Finding the biaxial strain in the (110) plane that gives PbTiO3 (P4mm) the wanted volume per atom

So here's the problem: for PbTiO3 (P4mm), what biaxial strain in the (110) plane gives a volume per atom of 12.595 Å³, to within 0.040 Å³? We'll work it out with optB88-vdW calculations in VASP 6.6.1. Runs exist for -2, -1, 0, +1 and +2 %. Those are the only settings we can pick from.

Our first setting is 0 %, and it gives 12.978 Å³.

The value so far is too high. We know that stretching a crystal usually gives it more volume, so the next setting should lie on the side that corrects this. That points to −1 %, which gives 12.784 Å³.

Using a straight line through the two latest runs, we'd expect the target at about −2.0 %. We run the nearest setting, −2 %, and get 12.601 Å³.

This result is within the tolerance, which ends the search.

The table below gathers the runs we just walked through, listed in the order they were done.

\begin{tabular}{lr}
\hline
strain (\%) & volume per atom (Å³) \\
\hline
0 & 12.978 \\
-1 & 12.784 \\
-2 & 12.601 \\
\hline
\end{tabular}